Search among crystals of three elements for a crystal with the wanted density

Runs with r2SCAN in VASP are made on 13 crystals of three elements, one candidate at a time, to find one with a density of 8.5 g/cm³ to within 0.2 g/cm³. The mean atomic mass is available for all the candidates, as follows.

```
candidate         structure  mean atomic mass (u)
Y3AlC                 Pm-3m                  61.1
HfPb2Se4             I4/mmm                 129.8
Hf3CN2               I4/mmm                  95.9
Ca2GeSn                Amm2                  67.9
MgNbO3     cubic perovskite                  33.0
Ti3TaSi4               Pmm2                  54.6
Al6Cu2Ru             I4/mmm                  43.3
SiGeO4                 P6_3                  27.5
RbTaN2                 R-3m                  73.6
Mg3FeO4               Pm-3m                  24.1
Ga5InP6                  Cm                  54.1
LiCrO2                 R-3m                  22.7
Y5GaN6                 Amm2                  49.9
```

For crystals of three elements, earlier data show a higher density mostly accompanying a higher mean atomic mass. That trend informs which candidate comes next.

A first run on Y3AlC returns a density of 4.3 g/cm³. The value falls short, so we pick Hf3CN2, with a higher mean atomic mass of 95.9 u. Result: 13.5 g/cm³. By a linear estimate the target sits at a mean atomic mass of about 77.0 u, so the next candidate is RbTaN2, with 73.6 u, the nearest of those left. Result: 8.4 g/cm³. This is the crystal we were looking for, so the search stops here.